The question is at which strain along [110] under uniaxial stress the mean nearest-neighbour distance of W (Pm-3n) reaches 2.605 Å, within 0.001 Å. We answer it with PET-OMat-S calculations in UPET. The settings we can actually compute are -1.5, -1, -0.5 and 0 %, and no others.

At 0 % the result is 2.617 Å.

So far the result is too high. The physics helps here: stretching a crystal usually moves its atoms apart. Following that, we run -1 % and obtain 2.608 Å.

The linear estimate from the last two runs is about -1.33 %. The nearest setting we can use is -1.5 %: 2.603 Å.

So the search ends without a match. -1.5 % and -1 % are adjacent settings that bracket 2.605 Å, but neither is close enough. Of the two, -1.5 % is closer, giving 2.603 Å. A linear estimate puts the crossing at about -1.30 %.